The task was to determine at which biaxial strain in the (001) plane GaAs (zinc blende) has a density of 5.098 g/cm³ to within 0.010 g/cm³. I answered it with PBE+D3(BJ) runs in CP2K. In this setup, runs are possible only at -1.5, 0, +1.5 and +3 %.

I began with a run at 0 %, which gave 5.186 g/cm³. At this point the result is too high. I know that stretching a crystal usually lowers its density, so the next setting to try is +3 %. It gave 5.024 g/cm³. The linear estimate from the two latest runs is +1.6 %. Taking the nearest setting, +1.5 %, I obtained 5.103 g/cm³. The result lies within the tolerance of the target, so no further runs are needed.